To find out which biaxial strain in the (10-10) plane brought the mean nearest-neighbour distance of NbSi2 (P6_222) to 2.54 Å (within 0.01 Å), I did a series of calculations in GPAW with r2SCAN. Only the settings -1.5, 0, +1.5 and +3 % were available for runs, so I could not check anything in between.

The first run, at +1.5 %, gave 2.61 Å.

With the result too high, I used the fact that stretching a crystal usually moves its atoms apart to pick the side of the next step. -1.5 % gave 2.54 Å.

That matched the target of 2.54 Å within the tolerance, so I stopped.